At which strain along [111] under uniaxial stress does Mg2Si (antifluorite) have a uniaxial stress of −2.834 GPa? A deviation of up to 0.300 GPa is accepted. The search uses r2SCAN calculations run in GPAW. No runs can be made at settings other than -2.4, -1.2, +1.2 and +2.4 %.

At −1.2 %, the first run gives −1.452 GPa.

Status: the value is too high. Known relation: more stretching needs more tensile stress. Next setting: −2.4 %. Result: −2.993 GPa.

The condition is fulfilled. No further runs are needed.